### Adjusting share of As replaced by Bi to reach a chosen formation energy in Cd2Ge2As3P (C2)

Goal: a formation energy of -0.06 eV/atom (within 0.01 eV/atom) for Cd2Ge2As3P (C2), to be reached by adjusting the share of As replaced by Bi. All runs used PBEsol in VASP. Settings available for the runs: 0, 33.3, 66.7 and 100 %. Nothing in between could be run.

The first run, at 100 %, gave 0.14 eV/atom. The result of the first run, made at an end of the range of settings, was too high. That left only the settings on one side. 66.7 % was tried next and gave 0.10 eV/atom. Still short of the target after a step in the right direction, so the setting was moved on to 33.3 %. Result: 0.02 eV/atom. Right direction, too short a step. Continued to 0 %: -0.06 eV/atom. That met the target within the tolerance. The search was closed after four runs.